Comparing crystals of space group Imm2 against a target volume per atom

The question is which of 11 crystals of space group Imm2 has a volume per atom of 27.51 Å³, within 1.00 Å³. To answer it, the volume per atom is calculated with MACE-MPA-0 in MACE, one candidate after the other.

Already available for all candidates is the mean atomic mass, shown in the table.

| candidate | mean atomic mass (u) |
|---|---|
| Ga2InAs3 | 79.8 |
| NiSi2P3 | 34.6 |
| Cd4HgTe5 | 128.8 |
| Mg2HgSe2S | 73.2 |
| Al4GaSb3P2 | 60.5 |
| SiGeSn | 73.1 |
| SrAl2SnO6 | 35.6 |
| Al2InSbN2 | 53.1 |
| VCrP2 | 41.2 |
| KLaBi | 129.0 |
| Ga5Sb4P | 86.7 |

Among crystals of space group Imm2, a higher mean atomic mass mostly goes with a larger volume per atom, according to earlier results. The search uses this to choose the next candidate. The search begins with NiSi2P3. Its volume per atom is 17.18 Å³. Since the value is too low, we turn to SiGeSn, with a higher mean atomic mass of 73.1 u. The result is 25.60 Å³. Next comes Ga2InAs3, whose mean atomic mass of 79.8 u is closest to the linear estimate of 81.8 u. Its result is 25.67 Å³. The result lies below the target. The next candidate therefore has a higher mean atomic mass: Ga5Sb4P, at 86.7 u, which gives 27.72 Å³. This crystal is the one that was looked for, and the search ends here.